Which of 12 films with (11-20) faces that contain oxygen has an electron affinity of 3.357 eV, within 0.100 eV? The electron affinity is calculated for one candidate at a time with HSE06 in the unnamed code.

The band gap of each candidate is known from earlier calculations and is listed below.

```json
[
  {"candidate": "La2MgHfO6(11-20)", "crystal structure": "R-3", "film": "8.6 Å", "band gap (eV)": 5.0},
  {"candidate": "ZnSiO3(11-20)", "crystal structure": "R-3", "film": "9.5 Å", "band gap (eV)": 4.8},
  {"candidate": "ZrGe2O6(11-20)", "crystal structure": "P-31m", "film": "9.8 Å", "band gap (eV)": 5.4},
  {"candidate": "GaBiTeO6(11-20)", "crystal structure": "P312", "film": "7.8 Å", "band gap (eV)": 3.5},
  {"candidate": "CdSnO3(11-20)", "crystal structure": "R3c", "film": "8.3 Å", "band gap (eV)": 2.2},
  {"candidate": "Sc6TeO12(11-20)", "crystal structure": "R-3", "film": "9.2 Å", "band gap (eV)": 4.7},
  {"candidate": "MgTiO3(11-20)", "crystal structure": "R3c", "film": "10.1 Å", "band gap (eV)": 4.6},
  {"candidate": "Y2ZnNiO6(11-20)", "crystal structure": "R-3", "film": "8.1 Å", "band gap (eV)": 2.0},
  {"candidate": "CoAs2O6(11-20)", "crystal structure": "P-31m", "film": "4.8 Å", "band gap (eV)": 3.5},
  {"candidate": "SnPb3O6(11-20)", "crystal structure": "R-3", "film": "11.9 Å", "band gap (eV)": 1.9},
  {"candidate": "CaSnO3(11-20)", "crystal structure": "R-3", "film": "11.0 Å", "band gap (eV)": 4.0},
  {"candidate": "InBiO3(11-20)", "crystal structure": "R3c", "film": "11.7 Å", "band gap (eV)": 3.7}
]
```

Among films with (11-20) faces that contain oxygen, a larger band gap has in earlier results mostly gone together with a smaller electron affinity. The search makes use of this tendency.

The first result, for Sc6TeO12(11-20), is 1.546 eV.

The result is too low, so a crystal with a smaller band gap is taken next: GaBiTeO6(11-20), with a band gap of 3.5 eV. It gives 4.352 eV.

From the last two results, a straight line indicates a band gap of roughly 3.9 eV. CaSnO3(11-20), whose band gap of 4.0 eV is nearest among those left, gives 3.310 eV.

This is the crystal that was sought, and the search ends here.